Here we search for the biaxial strain in its plane that brings the minimum direct gap of SnPbO2 (single layer) to 2.399 eV within 0.020 eV, using PBE in VASP. We can only run the calculation at the following settings: 0, +0.8, +1.6 and +3.2 %.

We begin with 0 %, which gives 2.557 eV. With the first run at one end of the range giving too high a value, the search can only continue toward the other end. The next step is +0.8 %, which yields 2.471 eV. From the last two runs, a straight line suggests +1.47 %. We take the nearest available setting, +1.6 %, and obtain 2.388 eV. Since this lies within the tolerance, we stop here.